The question addressed here is what share of As replaced by P gives AlInAs2 (P-4m2) a band gap of 0.626 eV, to within 0.040 eV. Each step is a calculation with PBEsol, carried out in VASP. The available settings are limited to 0, 25, 50, 75 and 100 %.

Starting at 75 %, the value obtained is 1.276 eV. Being too high, the first result leaves the direction open. A second run at 50 % returns 1.028 eV. From a linear estimate the target should lie at roughly 9 %. The run is made at 0 %, the closest available setting, and returns 0.637 eV. The value is accepted, being within the tolerance, and the search ends.